Finding the pressure that gives H9C14I (Pnma) a chosen band gap

At which pressure does the band gap of H9C14I (Pnma) come to 2.289 eV, within 0.020 eV? We determine this with rVV10 in VASP 6.6.1. The available settings are 0, 1.5, 3 and 6 GPa, and no others.

A first calculation at 3 GPa gives 2.197 eV. To find the direction from a value that is too low, we add a run at 6 GPa, which yields 1.922 eV. Drawing a straight line through the last two results, we expect the target at about 2.0 GPa. The nearest setting, 1.5 GPa, yields 2.296 eV. The value falls within the tolerance, and the search concludes here.